Screening crystals that contain selenium for a desired band gap

The question considered here is which of 9 crystals that contain selenium reaches a band gap of 1.80 eV to within 0.07 eV. Calculations in GPAW 26.7.0 with PBE0@PBE address it, candidate by candidate. The calculations were performed on crystal structures that had first been relaxed with PBE.

The mean atomic mass of each candidate is already known and is listed in the following table.

| candidate | mean atomic mass (u) |
|---|---|
| Mg3Zn5Se7S (Pm) | 61.5 |
| MgCd5Te5Se (Cm) | 108.6 |
| KNaLi2Se2 (P4mm) | 39.0 |
| Zn3CdSe2S2 (P3m1) | 66.3 |
| Bi2SeO2 (I4/mmm) | 105.8 |
| Mg2BeSeS2 (P3m1) | 33.5 |
| ZrPbSeO2 (P4mm) | 81.9 |
| Ba2LaNbSe6 (C2/m) | 98.0 |
| MgZnSe2 (P3m1) | 61.9 |

Among crystals that contain selenium, a higher mean atomic mass has generally been found to accompany a smaller band gap in earlier results. The selection of candidates is guided accordingly.

As the first candidate, ZrPbSeO2 is calculated, yielding a band gap of 3.74 eV. The result is above the target, which points to a crystal with a higher mean atomic mass. For Bi2SeO2, with a mean atomic mass of 105.8 u, the value obtained is 1.76 eV. With this result, the crystal sought has been found, the target of 1.80 eV having been met after two runs.